## The mean nearest-neighbour distance of Be2SiGeP4 (I-4) as a function of share of P replaced by As

I now ask what share of P replaced by As brings the mean nearest-neighbour distance of Be2SiGeP4 (I-4) to 2.1931 Å, allowing a tolerance of 0.0040 Å. To find out, I carried out a series of PBEsol calculations in GPAW. The available data are limited to the settings 0, 25, 50, 75 and 100 %.

A first calculation at 75 % yields 2.2307 Å.

As the value is too high and its dependence on the setting is not yet known, I made a second run at 100 %. It gives 2.2842 Å.

Drawing a straight line through the two most recent points, I expect the target at about 57 %. The nearest setting I can use is 50 %, giving 2.2160 Å.

The straight line through the previous two results meets the target near 33 %. I chose 25 % as the closest setting and obtained 2.2024 Å.

From the last two runs, a linear estimate puts the target at roughly 8 %. At 0 %, the nearest available setting, the result is 2.1926 Å.

That is close enough to 2.1931 Å, and the search is complete.

All of the runs discussed so far appear in the table that follows, in the order in which I performed them.

```
share replaced (%)  mean nearest-neighbour distance (Å)
75                                               2.2307
100                                              2.2842
50                                               2.2160
25                                               2.2024
0                                                2.1926
```